Target: a density of 8.726 g/cm³ ± 0.006 g/cm³ for Zr2HfTiN4 (C2/m), by adjusting the strain along [001] under uniaxial stress. Calculations: PBEsol, Quantum ESPRESSO. Runs are only possible at the settings -1, 0, +1 and +2 %.

The search begins at 0 %, with a result of 8.687 g/cm³.

The value so far is too low. Since stretching a crystal usually lowers its density, the next setting is -1 %, which gives 8.726 g/cm³.

With this result inside the tolerance, the search is complete.